Dependence of the minimum direct gap of KLiTa2O6 (R32) on the pressure and choice of a working point

For KLiTa2O6 (R32), the pressure is to be found at which the minimum direct gap comes to 2.66 eV ± 0.01 eV. Each setting is calculated with PBEsol in Quantum ESPRESSO. Calculations are available only at the following settings: 0, 1.5, 3 and 4.5 GPa.

Run 1 is made at 0 GPa. It gives 2.59 eV. The starting setting was the most extreme one available, and the value it produced was too low. It follows that the answer must lie among the settings on one side only. The next step therefore takes 3 GPa, with the result 2.67 eV. That is within the tolerance, and no further run is needed. For reference, interpolating between the runs gives about 2.63 GPa as the setting for exactly 2.66 eV.